Minimum direct gap across crystals of four elements: search for a target value

This search goes through 11 crystals of four elements, calculating the minimum direct gap of each in turn with optB88-vdW in CP2K, until one reaches 1.38 eV within 0.08 eV. Structures used here were relaxed beforehand with LDA.

For guidance, the known mean atomic mass of each candidate appears in the following table.

| candidate | structure | mean atomic mass (u) |
|---|---|---|
| SiGeSn2N4 | Pmc2_1 | 49.3 |
| ZrTi2Pb3O9 | Pmm2 | 63.5 |
| GaB2AsN2 | Cm | 32.4 |
| Mg2SiGeN4 | P2_1 | 25.7 |
| NaTi2BiO6 | P4mm | 42.4 |
| HfSi4GeN8 | R3m | 34.0 |
| InGaZnO4 | R3m | 44.8 |
| Zn2SiGeN4 | P2_1 | 35.9 |
| Al2In2SbAs3 | Pm | 78.8 |
| Al2In2As3P | Pm | 67.4 |
| NaNbSeS | P-6m2 | 56.7 |

Among crystals of four elements, earlier results show that a higher mean atomic mass mostly goes with a smaller minimum direct gap, and the choice follows this.

Starting with NaTi2BiO6 gives 2.44 eV. That is too high, so a crystal with a higher mean atomic mass is next: NaNbSeS, whose mean atomic mass is 56.7 u. It gives 0.89 eV. Drawing a straight line through the last two points suggests a mean atomic mass of roughly 52.2 u, so SiGeSn2N4 (49.3 u) is next. It gives 1.38 eV. This is the crystal that was looked for. It meets 1.38 eV, and the search needed three runs.